Which thickness of a film with (110) faces gives TaNiSi (half-Heusler) a density of states near the Fermi level of 0.65 states/eV per atom, within 0.05 states/eV per atom? Runs with PBE in VASP settle the question. Before these calculations, the structures had been relaxed with PBEsol. Calculations are available only at the following settings: 4, 6, 7.9 and 9.9 Å.

At 7.9 Å, the first run yields 0.41 states/eV per atom. The value is too low. With only one run the direction is unknown, so a second run follows at 9.9 Å, giving 0.39 states/eV per atom. The value moved away from the target, so the next setting is 4 Å, on the opposite side. It yields 1.46 states/eV per atom. Between 4 Å and 7.9 Å the target is crossed, so 6 Å is tried next, with a result of 0.64 states/eV per atom. The target of 0.65 states/eV per atom is thus met within the tolerance, and the search stops here.